At which share of Al replaced by Ga does the lattice parameter a of Al5InAs5P (Cm) come to 17.544 Å, give or take 0.002 Å? We answer this with PBEsol runs in VASP 6.6.1. The available settings are limited to 0, 40, 60, 80 and 100 %, and the answer must be sought among these.

The first run, at 0 %, gives 17.584 Å.

Since the first run already used an extreme setting and its value was too high, the search can only move one way. 60 % is next and gives 17.557 Å.

Drawing a straight line through the last two points puts the target near 89 %. So next is 80 %: 17.544 Å.

That is within the tolerance, so the search stops here after three runs.